### Exercise: choosing among crystals of space group P4/nmm by elastic constant C11

Find, among 12 crystals of space group P4/nmm, one with an elastic constant C11 of 302.47 GPa within 9.00 GPa. Each candidate is calculated in turn with PET-MAD-S 1.6 in UPET.

Below, mean nearest-neighbour distance for each candidate, taken from earlier calculations.

\begin{tabular}{lr}
\hline
candidate & mean nearest-neighbour distance (Å) \\
\hline
ZrGa2Cu & 2.660 \\
HfPdGe & 2.609 \\
LaGaRu & 2.702 \\
WO3 & 1.815 \\
ZrWN & 2.244 \\
ZrSiSe & 2.693 \\
RuSiGe & 2.421 \\
NaSiSn & 2.868 \\
CaCd3Si & 2.766 \\
CaCdBiF & 2.698 \\
NaMgSb & 2.981 \\
TiRuGe & 2.580 \\
\hline
\end{tabular}

Guide: in earlier results for crystals of space group P4/nmm, the elastic constant C11 is mostly lower where the mean nearest-neighbour distance is larger. The search begins with TiRuGe, giving 229.77 GPa. Since the value is too low, RuSiGe follows, its mean nearest-neighbour distance being smaller at 2.421 Å. It yields 241.92 GPa. The result is below the target, so we move to a smaller mean nearest-neighbour distance and take ZrWN, at 2.244 Å. Result: 293.33 GPa. This is too low, so a crystal with a smaller mean nearest-neighbour distance comes next: WO3, with a mean nearest-neighbour distance of 1.815 Å. It gives 308.67 GPa. The search ends here: this crystal is the one sought, after four runs.